# Volume per atom of CoPtO2 (R-3m) as a function of pressure

The aim is to find the pressure at which the volume per atom of CoPtO2 (R-3m) reaches 9.912 Å³, within 0.030 Å³. This is determined by calculations with r2SCAN in VASP. Calculations are available only at the following settings: 0, 5, 10 and 15 GPa.

The first run, at 0 GPa, gives 10.278 Å³.

The present value is too high. As pressure lowers the volume per atom, the appropriate next setting is 10 GPa. The calculation at this setting gives 9.915 Å³. This is sufficiently close to 9.912 Å³, and the search concludes at this point.